It is to be determined at which biaxial strain in the (001) plane the density of CsKH2F4 (I422) is 3.191 g/cm³, with a tolerance of 0.006 g/cm³. PBEsol calculations in Quantum ESPRESSO are used for this. For this question, results can be obtained at -1.5, -0.75, 0, +0.75 and +1.5 % only.

A first run was made at 0 %, giving 3.234 g/cm³. It is known that stretching a crystal usually lowers its density. As the current value is too high, +0.75 % is chosen for the next run, and a value of 3.203 g/cm³ is obtained. The direction of the last step was correct, but it did not go far enough. At +1.5 %, further on, 3.171 g/cm³ was obtained. The search is concluded without a suitable setting being found. The target, 3.191 g/cm³, falls between the results for +0.75 % and +1.5 %, but both lie outside the tolerance. The best result is 3.203 g/cm³, obtained with +0.75 %, and the target would be reached at about +1.03 % by linear interpolation.